## Setting the density of states near the Fermi level of TaAlCoRu (P4mm) by biaxial strain in the (001) plane

For TaAlCoRu (P4mm), the biaxial strain in the (001) plane is varied until the density of states near the Fermi level lies within 0.01 states/eV per atom of 0.60 states/eV per atom. The density of states near the Fermi level at each setting is calculated with WC in Quantum ESPRESSO 7.5. The structures had been relaxed with PBEsol before these calculations. Runs are available only at -0.75, 0, +0.75 and +1.5 %.

The search starts at 0 %, where the value is 0.57 states/eV per atom. Below target. A second point at +0.75 % is needed to see the direction and gives 0.54 states/eV per atom. The last two results, joined by a straight line, point to about −0.75 %. We run the nearest available setting, −0.75 %, and obtain 0.61 states/eV per atom. The result matches the target of 0.60 states/eV per atom within the tolerance, so the search stops after three runs.